The task is to find the biaxial strain in the (001) plane at which Mg3BN3 (P4/mmm) has a median optical transition energy of 7.545 eV. A deviation of 0.020 eV is allowed. Each run uses r2SCAN in VASP. The runs are limited to -2, -1, 0, +1 and +2 %.

A first run at -1 % gives 7.910 eV. Too high so far. A single run cannot show the direction. We therefore try 0 %, which gives 7.829 eV. The direction was right, but the step was too small. The next run is at +1 %. The result is 7.711 eV. The last two runs give a linear estimate of about +2.4 %. The nearest available setting is +2 %. There we get 7.536 eV. This value is close enough to the target. No further runs are needed.